## Notes on biaxial strain in the (001) plane and the target in-plane stress of K2Te (antifluorite)

The in-plane stress of K2Te (antifluorite) should come to 0.52 GPa (tolerance 0.05 GPa). The biaxial strain in the (001) plane is varied, and each setting is calculated with WC in GPAW. The available settings are -2, -1, +1 and +2 %, and no others can be run.

Beginning with +1 %, the value comes out at 0.26 GPa. So far the value is too low. Known from physics: more stretching needs more tensile stress. Next run uses +2 % and gives 0.50 GPa. That is within the tolerance of the target, so the search stops here.